## Na2Si2O5 (Ccc2): matching a target minimum direct gap by adjusting the biaxial strain in the (001) plane

For Na2Si2O5 (Ccc2), we look for the biaxial strain in the (001) plane at which the minimum direct gap comes to 6.328 eV within 0.004 eV. All runs use HSE06@PBE and are done in GPAW. The geometries used here come from an earlier relaxation with r2SCAN. Runs can be done at -0.5, 0, +0.5 and +1 %, but not at any setting in between or beyond.

The first run, at 0 %, gives 6.386 eV.
That is too high, and one run does not show which way to go, so a second run is made at +1 %. It gives 6.328 eV.
This lies within the tolerance, and we stop here after two runs.